Matching a desired band gap within a set of crystals that contain magnesium

This search goes through 14 crystals that contain magnesium to find one with a band gap of 4.396 eV within 0.200 eV. The calculations use LDA in SIESTA, one crystal at a time. The crystal structures used here had been relaxed beforehand with PBE.

Each candidate's mean atomic mass, which is known beforehand, is given below.

```
candidate           mean atomic mass (u)
MgZnO2 (P3m1)                      30.42
MgHf2ZnO6 (Pmc2_1)                 54.27
MgMoH2O5 (P-1)                     22.47
MgCO3 (Pnma)                       16.86
MgGeN2 (Pna2_1)                    31.24
MgTiO3 (R3c)                       24.03
MgCdTeS (Cm)                       74.09
MgMnGe2N4 (Cm)                     35.07
BaMg2Bi2 (P-3m1)                  120.78
MgZnGe2O6 (R3)                     33.09
MgNb2O6 (P-42_1m)                  34.01
MgNb2O6 (P4_2/mnm)                 34.01
MgCd2PbO4 (Amm2)                   65.04
YMgAuSn (F-43m)                   107.22
```

The choice of candidates is guided by earlier results for crystals that contain magnesium, in which a higher mean atomic mass mostly came with a smaller band gap.

1. The first candidate is MgHf2ZnO6, and its band gap comes out as 3.523 eV.
2. The result lies below the target. We therefore move to a lower mean atomic mass and calculate MgMnGe2N4 (35.07 u), which yields 0.000 eV.
3. The step to MgMnGe2N4 increased the distance to the target. Clearly the mean atomic mass does not account for everything, so we continue. To bring the value up, we go to a lower mean atomic mass. The candidate MgCO3, at 16.86 u, gives 4.326 eV.

This crystal therefore meets the requirement, which completes the search.